The question is at which biaxial strain in the (001) plane the mean nearest-neighbour distance of AlGa2As3 (Imm2) reaches 2.4772 Å, within 0.0010 Å. I answered it with PET-OMat-S calculations in UPET. We can run the calculations at -0.8, 0, +0.8 and +1.6 % and at no other setting.

A first calculation at +0.8 % returns 2.4914 Å. So far the value is too high. The next setting follows from the fact that stretching a crystal usually moves its atoms apart, which points to -0.8 %. Its result is 2.4773 Å. That is within the tolerance, so the search stops here.